**Pressure needed for a given elastic constant C12 of ZrH2 (I4/mmm)**

For ZrH2 (I4/mmm), the pressure is adjusted until the elastic constant C12 comes to 126 GPa, within 2 GPa. The elastic constant C12 is calculated with PBEsol in Quantum ESPRESSO. Runs are available only at 0, 5, 10 and 15 GPa.

Starting at 0 GPa, the calculation gives 96 GPa. The starting setting was the most extreme one available. Its value fell short of the target. Settings on the far side do not exist, so the search moved the other way. With 10 GPa, the value is 125 GPa. This meets the target. At 10 GPa, the value is 125 GPa.